On the biaxial strain in the (0001) plane required for a given volume per atom of Si2Ge5Sn (R3m)

At which biaxial strain in the (0001) plane does the volume per atom of Si2Ge5Sn (R3m) come to 23.85 Å³, within 0.05 Å³? Calculations with PET-OMAD-S, carried out in UPET 0.3.1, are used to answer this. Only the settings -1.5, -0.75, 0, +0.75 and +1.5 % are available for the runs.

At 0 %, the first calculation yields 23.32 Å³. The current value is too low. It is known that stretching a crystal usually gives it more volume, so the search continues with +1.5 %, which yields 23.85 Å³. The result agrees with the target of 23.85 Å³ within the tolerance, so the search is complete after two runs.